We want to know at what pressure the mean nearest-neighbour distance of TlBiS2 (R-3m) comes to 2.857 Å, give or take 0.005 Å. To find out, we run PET-OMAD-S in UPET. You can pick from 0, 2, 4 and 6 GPa, and no other settings are possible for the runs.

The first setting is 0 GPa, which gives 2.903 Å. The result so far is too high. Since pressure usually brings the atoms closer together, the next run uses 2 GPa, which gives 2.870 Å.

The last step went the right way but not far enough, so we go further, to 4 GPa. That gives 2.843 Å. Between 2 GPa and 4 GPa there is no further setting to try, and neither of them lands within the tolerance of the target. Of the two, 2 GPa comes closest with 2.870 Å. If we draw a straight line between the results, 2.857 Å is reached at about 3.0 GPa.